Screening of crystals that contain phosphorus for a target band gap on the k-point mesh

Which of 11 crystals that contain phosphorus has a band gap on the k-point mesh of 1.59 eV within 0.06 eV? Candidates are calculated one after the other with PBE+U in VASP. Zero stands for any gap under 0.1 eV.

For all candidates the mean atomic mass is available in advance:

| candidate | structure | mean atomic mass (u) |
|---|---|---|
| GdYNi2P8 | I4/mmm | 50.94 |
| Co2NiP2O8 | P2_1/c | 28.19 |
| KCoP2O7 | P-1 | 24.72 |
| SrCr2P2O10 | Fddd | 27.57 |
| Ni3PO7 | R3m | 29.00 |
| Eu2Pd7P4 | Pmn2_1 | 90.21 |
| GdFe4P12 | Im-3 | 44.25 |
| BaEuPbP2 | Cmc2_1 | 111.69 |
| MnPO4 | Pnma | 24.98 |
| MnP3O9 | Cc | 22.45 |
| EuHg2P4 | Fddd | 96.72 |

Among crystals that contain phosphorus, a higher mean atomic mass has mostly been found together with a smaller band gap on the k-point mesh in earlier results. This trend is used to select candidates. First run: GdFe4P12, with a band gap on the k-point mesh of 0.00 eV. Since the value is below the target, MnP3O9 is chosen next for its lower mean atomic mass of 22.45 u. It yields 1.60 eV. The crystal therefore matches the target, and no further candidates are needed.